# Longitudinal speed of sound of crystals of three elements and selection of a candidate

Among 12 crystals of three elements, a crystal with a longitudinal speed of sound of 6.23 km/s ± 0.20 km/s is sought. Candidates are calculated one after another using VASP at the LAK level.

Known values of the mean atomic mass for all candidates are given in the following table.

| candidate | mean atomic mass (u) |
|---|---|
| Li4IBr3 (Pm-3m) | 49 |
| HfPtSi (half-Heusler) | 134 |
| SrTiO3 (cubic perovskite) | 37 |
| KNbO3 (R3m) | 36 |
| Ca3SbAs (Pmm2) | 63 |
| LiSrH3 (cubic perovskite) | 20 |
| Li2IBr (P4/mmm) | 55 |
| YGaN2 (P-4m2) | 47 |
| Na2BrCl (P4/mmm) | 40 |
| BeSeO4 (I-4) | 25 |
| Ca2TeSe (P4/mmm) | 72 |
| KTaO3 (cubic perovskite) | 54 |

In earlier results for crystals of three elements, the mean atomic mass and the longitudinal speed of sound mostly move in opposite directions: a higher mean atomic mass goes with a lower longitudinal speed of sound. This trend is used in selecting the next candidate.

Starting with HfPtSi, a value of 4.76 km/s was obtained. Being below the target, the result points to a lower mean atomic mass. For Ca3SbAs (mean atomic mass 63 u), the calculation gave 4.34 km/s. Contrary to expectation, Ca3SbAs gave a result further from the target, so the mean atomic mass cannot serve as the sole guide. Further candidates are considered. As the last result is too low, BeSeO4, with a lower mean atomic mass (25 u), was calculated next and gave 4.78 km/s. To bring the value up, the next pick had a lower mean atomic mass. It was LiSrH3, whose mean atomic mass was 20 u, and the result was 6.16 km/s. The target of 6.23 km/s is thereby met within the tolerance, and this crystal is identified as the one sought.